**Determination of the pressure that gives TiAlBi2O6 (Fm-3m) the required mean nearest-neighbour distance**

Calculations with PET-OMat-S in UPET 0.3.1 are carried out at several settings of pressure in order to determine where the mean nearest-neighbour distance of TiAlBi2O6 (Fm-3m) reaches 2.0729 Å, within 0.0020 Å. Runs can be carried out at 0, 3, 6 and 9 GPa only.

At 0 GPa, the starting point, the calculation returns 2.0857 Å. With the value too high, the relation that pressure usually brings the atoms closer together determines the side on which to continue. The run at 3 GPa returns 2.0738 Å. This is sufficiently close to 2.0729 Å, and the search concludes at this point.